Matching a target minimum direct gap across crystals that contain gallium

We search 13 crystals that contain gallium for a minimum direct gap of 0.480 eV within 0.100 eV, calculating each candidate separately with PBE in ABINIT 10.8.3.

The mean atomic mass is available in advance for every candidate and appears in the table below.

\begin{tabular}{lrr}
\hline
candidate & structure & mean atomic mass (u) \\
\hline
GaIn2BN4 & Cm & 46 \\
CaGa4O7 & C2/c & 36 \\
AlGa2In3N6 & Cm & 50 \\
Y3Al3Ga2N8 & P3m1 & 37 \\
GaAlAs2 & P3m1 & 62 \\
ScAl2GaN4 & Cm & 28 \\
ScAlGa2O6 & Cm & 31 \\
Y4Sc2GaInN8 & Pm & 46 \\
AlGaO3 & Cm & 29 \\
ScGaIn2N4 & Cmmm & 50 \\
ScAlGaN3 & Imm2 & 31 \\
Al2GaP3 & P3m1 & 36 \\
Al3Ga2InN6 & P31m & 35 \\
\hline
\end{tabular}

This trend holds for crystals that contain gallium in earlier results: as the mean atomic mass gets higher, the minimum direct gap mostly gets smaller. It guides which candidate comes next.

1. First, we calculate Y4Sc2GaInN8 and obtain 0.833 eV.
2. Too high, so we choose AlGa2In3N6, whose mean atomic mass is higher at 50 u. Its result is 0.548 eV.

The result falls within the tolerance of the target, so this crystal is the one sought, found after two runs.